We want to find the pressure at which the volume per atom of Si3P4 (P6_3/m) reaches 21.763 Å³, within 0.030 Å³. To answer this, we run calculations with PBE in GPAW. Only the settings 0, 0.5, 1, 1.5 and 2 GPa are open to us for calculations.

The search starts at 0 GPa, where the result is 21.888 Å³. The current value is too high, and pressure lowers the volume per atom. The next setting is therefore 0.5 GPa. It returns 21.744 Å³. This lies within the tolerance of the target, so the search ends after two runs. If we interpolate between the runs, we find that exactly 21.763 Å³ lies at about 0.434 GPa.